The question is at which biaxial strain in the (110) plane the density of states near the Fermi level of Ti (fcc) reaches 1.706 states/eV per atom, within 0.005 states/eV per atom. Calculations with LDA in Elk 10.4.9 answer it. The calculations used structures relaxed earlier with PBE. Calculations can be performed at -3, -1.5, 0, +1.5 and +3 % and at no other setting.

At 0 %, the first run gives 1.749 states/eV per atom. This value is too high. One run does not show which way to go. A second run is therefore made at −1.5 %. It gives 1.717 states/eV per atom. The result moved toward the target but did not reach it. So the search continues to −3 %. It gives 1.693 states/eV per atom. The search ends without a match. The target, 1.706 states/eV per atom, falls between the results for −3 % and −1.5 %. These two settings are adjacent. Neither lies within the tolerance. The best result is 1.717 states/eV per atom, obtained with −1.5 %. Interpolating linearly gives about −2.2 %.